To find out which strain along [010] under uniaxial stress brought the mean nearest-neighbour distance of GaInAsP (Pmm2) to 2.495 Å (within 0.001 Å), I did a series of calculations in Quantum ESPRESSO with PBE. Runs were possible at -1.2, 0, +1.2 and +2.4 % and at no other settings.

Starting at 0 %, I got 2.484 Å. Since stretching a crystal usually moves its atoms apart and the current value was too low, the next run went to +1.2 %. That run gave 2.489 Å.

Drawing a straight line through the last two results put the target at roughly +2.6 %, so I ran the closest available setting, +2.4 %. It gave 2.495 Å. That was within the tolerance of the target, so the search stopped there.

Below is the full list of runs, in the same order as they were made.

| strain (%) | mean nearest-neighbour distance (Å) |
|---|---|
| 0 | 2.484 |
| 1.2 | 2.489 |
| 2.4 | 2.495 |